Which of 13 crystals of space group R32 has a density of 5.6 g/cm³, within 0.3 g/cm³? To find out, we calculate the density with SevenNet-l3i5 in SevenNet, one candidate at a time. Here are the candidates with their mean atomic mass, which is known in advance.

```
candidate	mean atomic mass (u)
BaZrAl2O6	37.9
NaLiTa2O6	48.8
CoSnO3	45.1
CsBe2BO3F2	27.5
ZnSnO3	46.4
HfTi2PbO6	57.7
Ta2WN3	98.0
ScBiO3	60.4
Ni6Bi5Sb	126.6
LaLuAl2O6	46.4
LaYAl2S6	47.4
LaYGa2O6	46.3
HgSiO3	55.3
```

Earlier results for crystals of space group R32 show that those with a higher mean atomic mass mostly have a higher density. We used this to guide our choice of candidates.

We start with HfTi2PbO6. Its density is 8.0 g/cm³. This is too high, so we next take a crystal with a lower mean atomic mass: BaZrAl2O6, whose mean atomic mass is 37.9 u. It gives 5.6 g/cm³. This crystal fulfils the target of 5.6 g/cm³. It is the one we were looking for, found after two runs.